Crystals that contain gallium: locating a crystal by its Young's modulus

Question: which of 13 crystals that contain gallium has a Young's modulus of 411.6 GPa, within 10.0 GPa? Young's modulus was calculated one candidate at a time with PET-MAD-S 1.6+D3(BJ) in UPET. The volume per atom of each candidate is known from earlier calculations:

| candidate | structure | volume per atom (Å³) |
|---|---|---|
| Ga7InTe3Se5 | P3m1 | 27.2 |
| Ga5InTe6 | Cm | 31.1 |
| Sc4GaN5 | I4/mmm | 10.8 |
| AlGaIn2Sb4 | Cm | 31.4 |
| ScAlGaN3 | I4mm | 9.6 |
| Ga3In3Sb2N4 | Cm | 17.6 |
| Ga4Se3S | P-6m2 | 23.6 |
| Al3Ga5S8 | P3m1 | 21.5 |
| Al2Ga2InP5 | Cm | 21.0 |
| Li2GaInS4 | I-42m | 20.7 |
| Ga8Se7S | P3m1 | 24.0 |
| AlGa4Sb3AsP | Cm | 25.3 |
| Ga2TeSe | P3m1 | 27.3 |

In crystals that contain gallium, the volume per atom and Young's modulus have mostly moved in opposite directions in earlier results: a larger volume per atom, a lower Young's modulus. That is used to pick the next candidate.

1. Al3Ga5S8 first: 54.2 GPa.
2. Too low. Moving to a smaller volume per atom, I ran Sc4GaN5 (volume per atom 10.8 Å³) and got 386.7 GPa.
3. Fitting a line through the last two results gives a volume per atom of roughly 10.0 Å³. Of the remaining crystals, ScAlGaN3 comes closest with 9.6 Å³, and gives 404.7 GPa.

That is close enough to 411.6 GPa to be within the tolerance, so this crystal is the one sought.